You wanted to know which of the 10 crystals with the antifluorite structure has a bulk modulus of 74 GPa, within 5 GPa. Since the bulk modulus has to be calculated for one candidate at a time, I ran them one after another with optB86b-vdW in VASP 6.6.1. For each candidate, the mean nearest-neighbour distance is known from earlier calculations. Here they are:

| candidate | mean nearest-neighbour distance (Å) |
|---|---|
| Ti2Ni | 2.51 |
| Ru2P | 2.39 |
| Pd2Si | 2.47 |
| Ga2Pt | 2.58 |
| Al2Ni | 2.45 |
| Rh2As | 2.47 |
| Co2P | 2.22 |
| Rh2Sb | 2.60 |
| Al2Cu | 2.49 |
| Ga2Au | 2.66 |

Since earlier results for crystals with the antifluorite structure show that a larger mean nearest-neighbour distance mostly comes with a lower bulk modulus, I let this guide the choice.

For Al2Ni, the first one I calculated, the result was 115 GPa.

Being too high, the result pointed to a crystal with a larger mean nearest-neighbour distance. That was Ti2Ni, at 2.51 Å, with a result of 126 GPa.

Ti2Ni did not behave as the rule of thumb suggested and moved the result away from the target. Evidently the mean nearest-neighbour distance is not the whole story, and I kept going. Being too high, the result pointed to a crystal with a larger mean nearest-neighbour distance. That was Rh2Sb, at 2.60 Å, with a result of 171 GPa.

The result for Rh2Sb moved away from the target, against the rule of thumb, so the mean nearest-neighbour distance is clearly not all that counts. I carried on with the search from there. To bring the value down, the next candidate needed a larger mean nearest-neighbour distance, so I took Ga2Au (2.66 Å), which gave 76 GPa.

This is therefore the crystal the search was meant to find, reached after four runs.